Wanted is the biaxial strain in the (0001) plane at which the volume per atom of AlInO3 (R3c) comes to 10.550 Å³, give or take 0.010 Å³. The answer comes from calculations with PBE in VASP. Runs are possible only at 0, +0.5, +1 and +1.5 %.

The first run is at +0.5 % and gives 10.615 Å³. So far the value is too high. It is known that stretching a crystal usually gives it more volume. This points to 0 % as the next setting. The result is 10.546 Å³. This meets the target of 10.550 Å³. The search took two runs.